**Finding a crystal with a specified elastic constant C12 among crystals of the CsCl type that contain ruthenium**

We ask which of 8 crystals of the CsCl type that contain ruthenium has an elastic constant C12 of 105.5 GPa, within 3.0 GPa. We compute the elastic constant C12 for one candidate at a time with r2SCAN in VASP.

Known values of the volume per atom, from earlier calculations, are listed for each candidate in the table.

| candidate | volume per atom (Å³) |
|---|---|
| ZrRu | 17.33 |
| GaRu | 13.52 |
| LuRu | 18.31 |
| AlRu | 13.29 |
| RuGe | 13.69 |
| HfRu | 16.79 |
| RuSi | 12.40 |
| VRu | 13.36 |

The choice of candidates follows a trend in earlier results for crystals of the CsCl type that contain ruthenium. There, a larger volume per atom mostly comes with a lower elastic constant C12.

Our first candidate, LuRu, yields 86.4 GPa. The result is too low. We therefore pick a crystal with a smaller volume per atom: ZrRu, at 17.33 Å³. It gives 107.1 GPa. The search is complete after two runs, as this crystal meets the target within the tolerance.